At which pressure does the band gap of ZnS (zinc blende) reach 2.149 eV, within 0.020 eV? Calculations with PBE in Quantum ESPRESSO 7.5 answer this. Values are available at 0, 2, 4 and 6 GPa. Other settings have no entries.

First run: at 0 GPa, 2.032 eV. The first result, from an end setting, was too low. Settings on one side are all that is left. We try 4 GPa next. The result is 2.246 eV. The last two runs give a linear estimate of about 2.2 GPa. The next run is at 2 GPa, the nearest available setting. It gives 2.144 eV. That is within the tolerance. In total the search took three runs.

Below is the full list of runs, in the order they were made.

| pressure (GPa) | band gap (eV) |
|---|---|
| 0 | 2.032 |
| 4 | 2.246 |
| 2 | 2.144 |